# Transverse speed of sound across crystals that contain silver

This page tracks a search among 10 crystals that contain silver. The goal is a transverse speed of sound of 2.3 km/s, give or take 0.1 km/s. Candidates are calculated one by one with PBEsol in the unnamed code.

Earlier calculations give the volume per atom of each candidate. The table below lists them.

```
candidate,structure,volume per atom (Å³)
TaAg4,I4/m,16.7
InCd2AgSe4,I-42m,27.7
Cu2AgAsSe4,I-42m,22.2
Ag2RhIr,P3m1,15.1
YScAg2S4,Cmm2,19.7
Ta2Ag,CdI2 type,17.5
CdAg2SnTe4,I-42m,32.8
Sc2CuAgS4,I-4,21.6
Al2CuAgS4,I-42m,19.3
CsAg2ICl2,P2_1/m,31.7
```

Among crystals that contain silver, a larger volume per atom mostly goes with a lower transverse speed of sound. This comes from earlier results. It helps us pick the next candidate.

First up is CdAg2SnTe4, with a transverse speed of sound of 1.5 km/s. Below target. The next choice is Cu2AgAsSe4, with a smaller volume per atom of 22.2 Å³. Its result is 1.8 km/s. The value falls short. Ta2Ag has a smaller volume per atom, namely 17.5 Å³. We calculate it and get 1.8 km/s. The result is below the target. The next candidate should have a smaller volume per atom. We take Ag2RhIr, whose volume per atom is 15.1 Å³, and get 2.3 km/s. This crystal meets the target of 2.3 km/s within the tolerance. We stop here, after four runs.